### Search among crystals of three elements for a target refractive index

The aim is to find, among 13 crystals of three elements, one with a refractive index of 1.75, within 0.05. Candidates are calculated one at a time with PBEsol in the unnamed code. For the candidates, earlier calculations provide the band gap listed here.

```
candidate     structure  band gap (eV)
Si5GeN8              Pm            4.0
Hf3TiO8           P-43m            3.5
MgZr2O5            Cmcm            4.3
Cs4BrCl3          Im-3m            4.9
Li4HN            I4_1/a            1.9
K2TiF6            P-3m1            5.0
CaIn2Te4            I-4            1.1
Ba2MgS3           P-3m1            1.9
TaIrGe     half-Heusler            0.9
NbBiO4             P2/c            2.2
Na6CdI8           Fm-3m            2.6
MgHfO3              R-3            5.0
TaHO3              R-3c            2.4
```

Among crystals of three elements, a larger band gap has mostly gone with a lower refractive index in earlier results. The search uses this as a guide.

First, Li4HN is calculated, giving 2.31.

Too high. Next comes Hf3TiO8, whose band gap is larger at 3.5 eV, and it gives 2.36.

With Hf3TiO8, the result moved away from the target, against expectation from band gap. Other factors play a part, and the search goes on. Cs4BrCl3 follows, as its band gap of 4.9 eV is larger and the last result was too high. The result is 1.74.

That value lies within the tolerance, and the search among crystals ends here after three runs.